# The strain along [1-100] under uniaxial stress required for a prescribed minimum direct gap in SnSe2 (CdI2 type)

The aim is to find the strain along [1-100] under uniaxial stress at which the minimum direct gap of SnSe2 (CdI2 type) equals 1.432 eV to within 0.008 eV. I use r2SCAN+rVV10 calculations carried out with VASP. The settings available to me were 0, +0.5, +1 and +1.5 %, and I have no results in between.

The initial run at +1 % gives a value of 1.375 eV. The value so far falls short of the target. To find the right direction, I make a second run at 0 % and find 1.471 eV. A straight line through the last two runs reaches the target at about +0.41 %. The nearest available setting is +0.5 %, which gives 1.429 eV. This is close enough to 1.432 eV to meet the tolerance, and I stopped there.